The question for Ge2SnTe3 (P4/mmm) is at which pressure its density reaches 7.09 g/cm³, within 0.04 g/cm³. We are answering it with r2SCAN calculations in VASP. We can carry out the calculations at 0, 2, 4, 6 and 8 GPa, and at no other settings.

At 0 GPa, the starting point, the result is 6.25 g/cm³. So far the result is too low. Since pressure raises the density, we moved to 2 GPa next, and that gave 6.48 g/cm³. A linear estimate from the last two runs points to about 7.3 GPa. The nearest available setting is 8 GPa, and it gives 7.10 g/cm³. With that inside the tolerance, we can stop. The search used three runs altogether.

Below is the complete list of runs, kept in the order they were made.

| pressure (GPa) | density (g/cm³) |
|---|---|
| 0 | 6.25 |
| 2 | 6.48 |
| 8 | 7.10 |